## Matching a target substitution energy within selenium-doped crystals

The task is to find, among 9 selenium-doped crystals, one with a substitution energy of 4.5 eV, to within 0.2 eV. Each candidate needs its own SevenNet-0 calculation in SevenNet 0.13.0.

For each candidate we already know the change in volume per atom from previous calculations, as the table shows.

\begin{tabular}{lrrr}
\hline
candidate & crystal structure & defect & change in volume (\%) \\
\hline
Al4SbAsP2 & P-42m & Se-doped, cell of 32 atoms & 0.71 \\
Si5GeN8 & Pm & Se-doped, cell of 28 atoms & 4.42 \\
Ga2AsP & C2 & Se-doped, cell of 36 atoms & 0.82 \\
ZnSnP2 & I-42d & Se-doped, cell of 40 atoms & -1.16 \\
Sc3B5As8 & Pm & Se-doped, cell of 32 atoms & 2.01 \\
Ga3SbAsP & P3m1 & Se-doped, cell of 24 atoms & -1.73 \\
PbF2 & R-3m & Se-doped, −3\% biaxial strain in the (111) plane, cell of 24 atoms & 7.71 \\
HfN & rock salt & Se-doped, cell of 32 atoms & 4.51 \\
KS & P-62m & Se-doped, cell of 36 atoms & 0.73 \\
\hline
\end{tabular}

Earlier results for selenium-doped crystals show that a larger change in volume per atom mostly goes with a higher substitution energy. We use this to choose the next candidate.

1. For Se-doped Ga2AsP, the first candidate, you obtain -0.3 eV.
2. That is too low, so the next candidate has a larger change in volume per atom: Se-doped PbF2, with 7.71 %. It gives 4.4 eV.

That matches the target of 4.5 eV, and the search ends after two runs.